The aim is the biaxial strain in the (100) plane giving NiB (Cmcm) a Fermi velocity of 4.298 ×10⁵ m/s, within 0.020 ×10⁵ m/s, found by PBEsol calculations in GPAW. Results are available solely for -3.6, -2.4, -1.2 and 0 %.

The search starts at 0 %, with 4.541 ×10⁵ m/s.

The next run uses −2.4 % and gives 4.311 ×10⁵ m/s. It lies on the only remaining side, because the first run, at an extreme setting, was too high.

This is within the tolerance of the target, and the search ends.